The aim is to find the biaxial strain in the (0001) plane at which ZnCdSeS (P3m1) has an in-plane stress of -0.7 GPa, to within 0.1 GPa. Each run uses Stillinger-Weber in LAMMPS. No setting other than -1, -0.5, +0.5 and +1 % is available for a run.

At +1 %, the starting point, the result is 1.4 GPa.
So far the result is too high. It is known that more stretching needs more tensile stress. The search therefore moves to -0.5 %, which gives -0.7 GPa.
This meets the tolerance. The search is complete.